This section searches 14 crystals that contain scandium for a Debye temperature of 757.98 K ± 20.00 K. Calculations use PET-OMat-S in UPET, one candidate at a time. The table lists the volume per atom of every candidate, taken from earlier calculations.

```
candidate           volume per atom (Å³)
ScAl2In3N6 (P2/m)                   11.4
ScAl2GaInN5 (Cm)                    12.6
ScGaInN3 (P3m1)                     11.5
Sc2Ag2Sn (P4/mbm)                   21.0
Sc4GaInN6 (Cm)                      13.5
YSc3Pt4Bi4 (P-43m)                  23.8
Sc4AsP3 (Pm-3m)                     19.3
Sc2V2CoCu (P4/mmm)                  15.6
ScIn3C3 (P-6m2)                     18.3
LaSc7 (P-6m2)                       26.1
ScTlAg2S4 (I-4)                     25.4
Sc4GaN5 (I4/m)                      11.3
Sc2AgAsSe2 (I-4m2)                  28.3
LuSc4N5 (I4/m)                      11.9
```

Earlier results for crystals that contain scandium show that those with a larger volume per atom mostly have a lower Debye temperature. This guides the choice of candidates. Candidate 1: LaSc7, result 280.15 K. Too low. Next candidate with a smaller volume per atom: ScGaInN3 (11.5 Å³), result 526.47 K. This is too low, so a crystal with a smaller volume per atom is next: Sc4GaN5, with 11.3 Å³. It gives 762.22 K. Search complete: this crystal meets 757.98 K.